This section describes a search for the shear strain between [001] and [110] that brings the minimum direct gap of Li2O (antifluorite) to 9.23 eV, within 0.01 eV. All runs use DSH in VASP 6.6.1. Prior to these calculations, all structures were relaxed with r2SCAN. Runs can be carried out at 0, +2.25, +4.5 and +6.75 % only.

The search begins at 0 %, where the result is 9.33 eV. With the first run placed at the limit of the range and its value above the target, the choice of direction is fixed. The workflow proceeds to +4.5 %, for which the result is 9.28 eV. Since the previous step moved toward the target without reaching it, the setting is advanced to +6.75 %, where the result is 9.22 eV. This is sufficiently close to 9.23 eV, and the search concludes at this point. By interpolation between the runs, exactly 9.23 eV corresponds to a setting of approximately +6.38 %.